**Control of the lattice parameter c of MgCl2 (CdI2 type) through the share of Mg replaced by Ca**

This section finds the share of Mg replaced by Ca that gives MgCl2 (CdI2 type) a lattice parameter c of 5.818 Å, within 0.004 Å. All runs used r2SCAN+rVV10 as implemented in the unnamed code. Only 0, 25, 50, 75 and 100 % are available as settings for the runs.

At 50 %, the result is 5.794 Å. This is too low. To find the direction, we made a second run at 100 %, which gives 5.757 Å. A straight line through the last two runs reaches the target at about 18 %. The nearest available setting is 25 %, which gives 5.817 Å. This meets the target within the tolerance. The search required three runs.